**Searching crystals of space group Fm-3m for a wanted Sommerfeld coefficient**

Among 10 crystals of space group Fm-3m, we want one whose Sommerfeld coefficient comes to 1.23 mJ/(K²·mol of atoms), within 0.30 mJ/(K²·mol of atoms). The calculations use PBEsol+DMFT in w2dynamics, one candidate at a time. The crystal structures themselves come from an earlier relaxation with r2SCAN, a separate method. The calculations assume a paramagnet at 600 K.

Before we start, it helps to look at the maximum instantaneous d-shell moment of each candidate. These values come from earlier calculations:

```
candidate,max. instantaneous moment of a d shell (μB)
K2HfRuO6,1.987
Co7Pt,1.724
Co7W,1.671
Ba2WMoO6,2.255
Ni7W,1.038
Ba2TiTaO6,1.308
W3Mo,1.712
Ta3Nb,1.733
Ti6AlSnC2,1.614
Zn2Ni6C,0.997
```

Earlier results for crystals of space group Fm-3m show that those with a larger maximum instantaneous d-shell moment mostly have a larger Sommerfeld coefficient. We use this to guide our choice. We start with Ti6AlSnC2. Its Sommerfeld coefficient comes out as 1.90 mJ/(K²·mol of atoms). We are above the target, which points to a smaller maximum instantaneous d-shell moment. The next candidate is Ba2TiTaO6, with a maximum instantaneous d-shell moment of 1.308 μB, and it gives 1.17 mJ/(K²·mol of atoms). This crystal meets the target of 1.23 mJ/(K²·mol of atoms), so no more candidates need to be checked. In total the search took two runs.